Matching a target maximum zone-centre phonon frequency without LO shift within a set of crystals of space group I4mm

This section searches 8 crystals of space group I4mm for a maximum zone-centre phonon frequency without LO shift of 1009.1 cm⁻¹ within 10.0 cm⁻¹. Each candidate is calculated in turn with PET-OMat-S+D3(BJ) in UPET 0.3.1. The table below lists the known mean atomic mass of every candidate.

| candidate | mean atomic mass (u) |
|---|---|
| WSnO5 | 55 |
| Sc3Al3InN7 | 31 |
| TaSbO5 | 55 |
| WGeO5 | 48 |
| YSc3InN5 | 41 |
| TiWO5 | 45 |
| KNaNiF4 | 28 |
| HfWO5 | 63 |

Earlier results establish a rule that holds for crystals of space group I4mm: the mean atomic mass and the maximum zone-centre phonon frequency without LO shift mostly rise together. This rule steers the search.

The search starts at KNaNiF4, whose maximum zone-centre phonon frequency without LO shift is 488.5 cm⁻¹. Since the result is too low, the next candidate has a higher mean atomic mass. We choose WSnO5 (55 u) and obtain 997.1 cm⁻¹. The result is too low. A higher mean atomic mass points to HfWO5, with 63 u, and the calculation gives 1003.0 cm⁻¹. This crystal meets the target of 1009.1 cm⁻¹, and the search stops.